# Finding the biaxial strain in the (0001) plane that gives GaN (wurtzite) a chosen phonon-limited electron mobility at 300 K

Calculations with PBEsol in Quantum ESPRESSO are used to find at which biaxial strain in the (0001) plane the phonon-limited electron mobility at 300 K of GaN (wurtzite) equals 1477 cm²/(V s), within 7 cm²/(V s). Mobilities combine HSE06 bands (VASP) with GGA electron–phonon couplings (Quantum ESPRESSO). Calculations are available only at -3, -2, -1 and 0 %.

The calculation at −2 %, the first in the series, gives 1549 cm²/(V s).

The value is too high, and a single run does not tell which direction to take, so a second run follows at 0 %, giving 1613 cm²/(V s).

The direction was wrong, so the search turns around to −3 %. It gives 1476 cm²/(V s).

The target is reached within the tolerance, and the search finishes here.

All the runs described above are collected in the following table, in the order they were carried out.

| strain (%) | electron mobility at 300 K (cm²/(V s)) |
|---|---|
| −2 | 1549 |
| 0 | 1613 |
| −3 | 1476 |